We have 10 films with (10-10) faces and want the one whose surface energy is 0.457 J/m², give or take 0.090 J/m². Using PBE in VASP, we compute the surface energy candidate by candidate. We start from known values. Earlier calculations give the following mean nearest-neighbour distances:

| candidate | crystal structure | film | mean nearest-neighbour distance (Å) |
|---|---|---|---|
| NiCuTe2(10-10) | P-3m1 | 10.8 Å | 2.62 |
| CoRu(10-10) | P-3m1 | 4.6 Å | 2.47 |
| CuRhO2(10-10) | R-3m | 3.6 Å | 1.84 |
| RbC8(10-10) | P6/mmm | 8.6 Å | 1.61 |
| NiAgSn2(10-10) | P-3m1 | 3.6 Å | 2.61 |
| TaN(10-10) | P-62m | 12.1 Å | 2.09 |
| AlIn2P3(10-10) | P-3m1 | 9.9 Å | 2.52 |
| GePb2C(10-10) | P6_3mc | 10.7 Å | 2.43 |
| Hf2NbN3(10-10) | P-3m1 | 8.3 Å | 2.12 |
| HgTe(10-10) | P3_121 | 13.7 Å | 2.75 |

We can use a trend from earlier results. For films with (10-10) faces, the surface energy is mostly lower where the mean nearest-neighbour distance is larger.

1. The first candidate, NiAgSn2(10-10), comes out at 0.730 J/m².
2. Too high, so we move to a larger mean nearest-neighbour distance and try HgTe(10-10) (2.75 Å), which gives 0.142 J/m².
3. A linear estimate from the last two results points to a mean nearest-neighbour distance of roughly 2.67 Å. The closest remaining candidate is NiCuTe2(10-10), at 2.62 Å, which gives 0.385 J/m².

Close enough to 0.457 J/m². This crystal is the one we were after.